## Which of the crystals that contain titanium has the wanted density

Which of 11 crystals that contain titanium has a density of 8.540 g/cm³, within 0.200 g/cm³? The density is calculated for one candidate at a time. The calculations use r2SCAN in GPAW 26.7.0. The table lists the mean atomic mass of each candidate. These values are already known.

```
candidate  structure  mean atomic mass (u)
Ti2CuRu       P4/mmm                 65.09
SrCaTi2O6      Fm-3m                 31.94
HfTiGe2         R-3m                 92.90
TiAl2W          Pmmm                 71.42
TiMoCN           R3m                 42.46
TiNb5N6          R32                 49.70
TiNbW2Si4       Pmm2                 77.60
TiCrC2          R-3m                 30.97
TiB             Cmcm                 29.34
ZrTi3S8        P-4m2                 40.94
Sr2TiSnO6     P4/mmm                 43.78
```

Earlier results for crystals that contain titanium show a trend. Those with a higher mean atomic mass mostly have a higher density. This guides the choice.

The first calculation is for TiB. It gives a density of 4.598 g/cm³. Too low. The next candidate needs a higher mean atomic mass. That is TiNbW2Si4, at 77.60 u. Its result is 8.500 g/cm³. That is close enough to 8.540 g/cm³. So this crystal is the answer. It took two runs.